## Screening crystals that contain calcium by formation energy

Among 13 crystals that contain calcium, we want one whose formation energy is -0.9205 eV/atom, within 0.1000 eV/atom. The formation energy is calculated for each candidate in turn, with r2SCAN in the unnamed plane-wave code. From earlier calculations, the candidates have the following values of volume per atom:

```
candidate      structure  volume per atom (Å³)
Ba2SrCaCu4Bi4       C2/m                  28.5
CaCu2Te2           P-3m1                  23.8
SrCaCu2P2          P-3m1                  19.5
CaMnF6             Fm-3m                  16.6
Ca3SiTe            P-6m2                  30.3
CaAlAsO           P6_3mc                  18.5
BaCaZr2O6         P4/mmm                  14.4
SrCa2F6            P-3m1                  14.3
CaCoNiSn2          I-4m2                  20.4
Ba2SrCaO8           Immm                  15.0
CaAu2Sn2            C2/m                  24.4
Ca3CdCu2O6          P2/m                  12.5
CaMg3              Fm-3m                  26.0
```

Among crystals that contain calcium, those with a larger volume per atom mostly have a higher formation energy as well, judging by earlier results. That shapes which candidate we try.

For the first candidate, BaCaZr2O6, the formation energy is -3.5009 eV/atom.

Too low. Next is CaMg3, whose volume per atom is larger at 26.0 Å³, and it gives -0.0549 eV/atom.

Linear estimate from the last two results: a volume per atom of about 23.1 Å³. Among the candidates left, CaCu2Te2 is closest (23.8 Å³) and gives -0.7309 eV/atom.

Too high. Next is CaCoNiSn2, whose volume per atom is smaller at 20.4 Å³, and it gives -0.2585 eV/atom.

The result for CaCoNiSn2 moved away from the target, against the rule of thumb, so volume per atom is clearly not the whole story. We carry on. Since the value is too high, we try CaAlAsO, which has a smaller volume per atom of 18.5 Å³. Result: -2.0777 eV/atom.

From the last two runs, a linear estimate suggests a volume per atom near 19.7 Å³. SrCaCu2P2 is closest among the rest at 19.5 Å³, and it comes out at -0.9784 eV/atom.

That matches the target of -0.9205 eV/atom, and the search ends with this crystal.